## Searching among films that contain sulfur for a given ionisation energy

This search looked for a crystal among 12 films that contain sulfur with an ionisation energy of 5.443 eV, within 0.060 eV. The ionisation energy was computed one candidate at a time, with PBEsol in VASP.

Earlier calculations had given the mean nearest-neighbour distance for each candidate, as shown in the following table.

\begin{tabular}{lrrr}
\hline
candidate & crystal structure & film & mean nearest-neighbour distance (Å) \\
\hline
La2SO6(001) & C2/c & 15.9 Å & 1.8550 \\
MgZnSeS(11-20) & R3m & 8.0 Å & 2.3580 \\
Na4Li2S3(111) & – & 11 Å, Li at the surface & 2.7711 \\
AlGaS3(100) & C2/m & 15.1 Å & 2.2873 \\
NaBiS2(010) & Fdd2 & 5.8 Å & 2.6059 \\
Cd5Te2SeS2(11-20) & R3m & 6.5 Å & 2.5631 \\
Mg3Te2S(11-20) & P3m1 & 4.4 Å & 2.5479 \\
KHgS(001) & C2/m & 21.3 Å & 2.8192 \\
MgS(110) & rock salt & 3.7 Å & 2.3832 \\
Cd4HgS5(11-20) & R3m & 6.2 Å & 2.4757 \\
YTlS2(11-20) & R-3m & 4.0 Å & 2.6747 \\
RbSO2F(001) & P2\_1/m & 6.8 Å & 1.8258 \\
\hline
\end{tabular}

Among films that contain sulfur, a larger mean nearest-neighbour distance had mostly come with a lower ionisation energy in earlier results, so this trend was followed when picking candidates. The search began with MgZnSeS(11-20). Its ionisation energy came out as 6.021 eV. To bring the value down, a candidate with a larger mean nearest-neighbour distance was needed. The choice was Mg3Te2S(11-20), at 2.5479 Å, and its result was 5.796 eV. The value was too high. The next candidate therefore had a larger mean nearest-neighbour distance: YTlS2(11-20), with 2.6747 Å, which gave 5.414 eV. This was the crystal that was being looked for, so the search ended.